The question is which shear strain between [1-100] and [11-20] gives Li2TaNbO6 (R3) an effective hole mass of 1.947 mₑ, within 0.010 mₑ. It is answered by calculations with PBEsol, carried out in VASP 6.6.1. Calculations are available only at the following settings: 0, +1.5, +3 and +4.5 %.

The first setting tried is +4.5 %, and the value there is 1.868 mₑ. The first run was made at a setting at one end of the range, and its value was too low, so only settings on one side remain. The next run therefore uses +3 %, which gives 1.950 mₑ. The result agrees with the target of 1.947 mₑ within the tolerance, so the search stops here.